**Mean nearest-neighbour distance of Ca3PbF8 (P4/mmm) as a function of shear strain between [110] and [001]**

Task: find the shear strain between [110] and [001] at which Ca3PbF8 (P4/mmm) has a mean nearest-neighbour distance of 2.374 Å, within 0.002 Å. The runs use r2SCAN in the unnamed code. Runs are possible only at 0, +1.8, +3.6 and +5.4 %.

The first run is at 0 %. It gives 2.386 Å. The first value was too high, and it came from an end setting. Only one direction is open. The next run uses +1.8 % and gives 2.375 Å. That is close enough. The search took two runs.